We sought the biaxial strain in the (001) plane at which the minimum direct gap of HfO2 (rutile) reached 3.897 eV to within 0.010 eV, using PBE calculations in CP2K 2026.2. The search was limited to the settings for which runs were possible, namely -2, -1, 0, +1 and +2 %.

The first run, at -2 %, gave 4.082 eV.

Because the first run, at an extreme setting, already gave a value that was too high, the search could only move in one direction. -1 % came next and gave 4.044 eV.

A straight line through the last two runs reached the target at about +2.9 %. The nearest available setting was +2 %, which gave 3.842 eV.

Following a straight line through the previous two runs to about +1.2 %, we ran at the nearest setting, +1 %, and obtained 3.897 eV.

That result lay close enough to the target of 3.897 eV, so no further runs were made.